# Adjusting share of As replaced by P to reach a target volume per atom in InAs (zinc blende)

The aim is to find the share of As replaced by P that brings the volume per atom of InAs (zinc blende) to 27.314 Å³, within a tolerance of 0.200 Å³. The calculations are carried out with SevenNet-l3i5 in SevenNet. It should be recorded that runs were possible at 0, 25, 50, 75 and 100 % and at no other settings.

The initial run at 0 % returned 29.672 Å³. Because the first run was made at the extreme setting and its result was too high, the search can proceed in one direction only. The run at 50 % followed and gave 28.035 Å³. According to a linear estimate based on the last two runs, the target lies at about 72 %. The nearest possible setting is 75 %, and it gave 27.212 Å³. This result falls within the accepted tolerance around the target of 27.314 Å³. No further setting was tested.